For ZnW6SiSe6 (P-6), the question is which pressure yields a lattice parameter a of 7.7888 Å within 0.0300 Å. Calculations with PBE, carried out in VASP 6.6.1, provide the answer. It should be kept in mind that the calculations were restricted to 0, 3, 6 and 9 GPa.

A first calculation at 0 GPa gives a value of 8.2974 Å.

The current value is too high, and the physics offers a clear guide here: pressure usually shortens the lattice parameters. Following this, the search turns to 3 GPa, where the value is 8.0498 Å.

A straight line through the last two runs reaches the target at about 6.2 GPa. The nearest available setting is 6 GPa, which gives 7.8919 Å.

The last two runs, joined by a straight line, point to roughly 8.0 GPa. At 9 GPa, the closest setting available, the value is 7.7749 Å.

That result is close enough to the target, so no further runs are needed. In total the search took four runs.